**Screening crystals that contain tantalum for a given formation energy**

Among 8 crystals that contain tantalum, the search looks for a formation energy of −0.33 eV/atom, allowing 0.03 eV/atom. Each candidate is calculated separately with LDA in GPAW.

Known values of the volume per atom, from previous calculations, for all candidates:

| candidate | volume per atom (Å³) |
|---|---|
| TaW3 (Fm-3m) | 15.71 |
| TaNbCN (Pmm2) | 10.69 |
| Ta4Al11Ni (C222) | 14.98 |
| TaW2Mo (Pmmm) | 15.64 |
| TaRuGe (P-6m2) | 14.74 |
| TaMnAlIr (F-43m) | 13.57 |
| HfTaSi2 (P4/mmm) | 17.16 |
| Ba2ScTaO6 (P4/mmm) | 13.43 |

Earlier results for crystals that contain tantalum show that those with a larger volume per atom mostly have a higher formation energy. This guides the choice of candidates.

1. The first candidate is TaRuGe. Its formation energy comes out as −0.38 eV/atom.
2. The result falls short of the target. Next comes Ta4Al11Ni, whose volume per atom is larger at 14.98 Å³. Result: −0.31 eV/atom.

This matches −0.33 eV/atom within the tolerance. The search ends here.